The task is to find, among 13 crystals that contain manganese, a crystal whose density is 7.3 g/cm³ within 0.2 g/cm³. The calculations use PBEsol in SIESTA 5.4.2. They are done one candidate at a time.

We already know the mean atomic mass of every candidate. It is listed below:

<table>
<tr><th>candidate</th><th>structure</th><th>mean atomic mass (u)</th></tr>
<tr><td>Mn2FePd3</td><td>Cmmm</td><td>80.83</td></tr>
<tr><td>Sr2MnAlO6</td><td>P4/mmm</td><td>35.32</td></tr>
<tr><td>MnAlRu2</td><td>Heusler</td><td>71.02</td></tr>
<tr><td>MnZn6</td><td>Cmmm</td><td>63.89</td></tr>
<tr><td>MnCoP</td><td>P-62m</td><td>48.28</td></tr>
<tr><td>MnCO3</td><td>R-3c</td><td>22.99</td></tr>
<tr><td>Sr2MnFeO6</td><td>P4/mmm</td><td>38.20</td></tr>
<tr><td>Mn2CrS3</td><td>C2/m</td><td>43.01</td></tr>
<tr><td>MnRuAs</td><td>P-62m</td><td>76.98</td></tr>
<tr><td>NaLiMn3Te4</td><td>Cm</td><td>78.35</td></tr>
<tr><td>MnGaPd2</td><td>Heusler</td><td>84.38</td></tr>
<tr><td>SrMnO3</td><td>C222_1</td><td>38.11</td></tr>
<tr><td>MnCoO2</td><td>P-3m1</td><td>36.47</td></tr>
</table>

Among crystals that contain manganese, a higher mean atomic mass mostly goes with a higher density. Earlier results show this. It guides which candidate to try next.

We start with Sr2MnFeO6. The result is 5.8 g/cm³. Too low. The next choice is MnCoP, whose mean atomic mass is higher, at 48.28 u. Its result is 7.3 g/cm³. The target was 7.3 g/cm³. This crystal meets it, so the search stops here.